Which of these 12 crystals that contain beryllium has a density of 4.49 g/cm³, within 0.10 g/cm³? We calculate the density one candidate at a time with PBE in VASP.

Here is the mean atomic mass of each candidate, which we already know:

| candidate | structure | mean atomic mass (u) |
|---|---|---|
| BeRe2 | Pnnm | 127.14 |
| Be4Se3 | I4/mmm | 38.99 |
| Mg3BeS | P-31m | 22.80 |
| Be2As | R-3m | 30.98 |
| PrBe3Si | I-4m2 | 39.21 |
| TiBeH2 | P4/mmm | 14.72 |
| NaBe4 | Pm-3m | 11.81 |
| CaBe | WC type | 24.55 |
| CaBe2O3 | R-3m | 17.68 |
| BaBe5H10 | Pm | 12.03 |
| Be2CdS3 | P4/mmm | 37.77 |
| LiBe4 | P-6m2 | 8.60 |

Earlier results for crystals that contain beryllium show that those with a higher mean atomic mass mostly have a higher density. We use this to guide the choice. The search opens with TiBeH2. Its density is 3.35 g/cm³. The value is too low, so we went for Mg3BeS, which has a higher mean atomic mass of 22.80 u. It gives 1.96 g/cm³. The rule of thumb did not hold for Mg3BeS, whose result is further from the target. Other factors besides the mean atomic mass play a part, so we keep going. Since we fell short, the next candidate is PrBe3Si, whose mean atomic mass is higher at 39.21 u. It comes out at 4.46 g/cm³. That matches the target of 4.49 g/cm³, so this crystal is our answer and the search is done.